The search ran over 11 films that contain niobium, looking for a density of states near the Fermi level of 0.59 states/eV per atom within 0.02 states/eV per atom. Candidates were calculated one after another with PBE in VASP.

Here is the mean nearest-neighbour distance for each candidate, as known from earlier calculations.

| candidate | crystal structure | film | mean nearest-neighbour distance (Å) |
|---|---|---|---|
| ScNbSi2(010) | Pmc2_1 | 5.2 Å | 2.5335 |
| NbSiAs(100) | P4/nmm | 5.3 Å | 2.5902 |
| Nb3Mo4(100) | C2/m | 10.1 Å | 2.6775 |
| TaNbW2(001) | C2/c | 9.2 Å | 2.7116 |
| Ta2Nb2CN3(11-20) | P3m1 | 7.5 Å | 2.1377 |
| NbW2Mo3(010) | Cmm2 | 9.0 Å | 2.6969 |
| TaNbAsP(11-20) | P3m1 | 8.4 Å | 2.5168 |
| TaNbVC3(010) | Imm2 | 4.4 Å | 2.1014 |
| Nb2Co3Ir3(111) | – | 9 Å, Co at the surface | 2.5534 |
| TaNbC2(11-20) | P-6m2 | 5.6 Å | 2.0856 |
| HfNbN2(11-20) | P-6m2 | 7.6 Å | 2.1257 |

We relied on a trend from earlier results for films that contain niobium: a larger mean nearest-neighbour distance mostly came with a higher density of states near the Fermi level.

The first candidate was TaNbC2(11-20), and its density of states near the Fermi level came out as 0.27 states/eV per atom. To bring the value up, the next pick had a larger mean nearest-neighbour distance. It was TaNbAsP(11-20), whose mean nearest-neighbour distance was 2.5168 Å, and the result was 0.59 states/eV per atom. So this was the crystal we had been looking for.